This search targets a volume per atom of 9.4 Å³ (within 0.2 Å³) for AlB2N3 (P3m1), varying the share of B replaced by Ga. All runs use PET-OMat-S in UPET. Runs can be performed at 0, 12.5, 50, 75 and 100 %, but not at any intermediate setting.

Our first run is at 75 % and gives 10.3 Å³. Too high so far. To see which way to move, we add a run at 100 %, giving 11.4 Å³.

By a linear estimate the target lies near 55 %. The nearest setting we can use is 50 %, which gives 9.3 Å³. This is within the tolerance, so the search ends here after three runs.